# Finding the share of Nb replaced by V at which TaNbN2 (P-6) reaches a chosen density

Our question concerns TaNbN2 (P-6): for which share of Nb replaced by V is its density equal to 10.86 g/cm³, within a tolerance of 0.02 g/cm³? We answer it by calculation, using Quantum ESPRESSO 7.5 with PBE. It should be kept in mind that runs are possible at 0, 33.3, 66.7 and 100 % and at no other settings.

The first run, at 100 %, gives 10.37 g/cm³.

With the first run at an end of the range and its result too low, the remaining candidates lie on one side. 33.3 % is run next and gives 10.67 g/cm³.

The change went the right way but fell short. A further step, to 0 %, yields 10.85 g/cm³.

The result meets the target of 10.86 g/cm³ within the tolerance, and no further runs are needed.